Which biaxial strain in the (0001) plane gives ZrHf3Se4S4 (P3m1) a volume per atom of 23.37 Å³, within 0.05 Å³? Runs with PET-OMat-S+D3(BJ) in UPET settle it. Calculations can be done at 0, +0.8, +1.6 and +2.4 % and at no other setting.

First run: 0 %, result 22.99 Å³.

The current value is too low. It is known that stretching a crystal usually gives it more volume. This points to +1.6 %, and the run there gives 23.50 Å³.

Since the target falls between 0 % and +1.6 %, a run at +0.8 % follows. It gives 23.26 Å³.

The search ends without a match. The target of 23.37 Å³ falls between the results for +0.8 % and +1.6 %, which are adjacent settings, and both miss the tolerance. +0.8 % comes closest at 23.26 Å³. Linear interpolation puts the target near +1.17 %.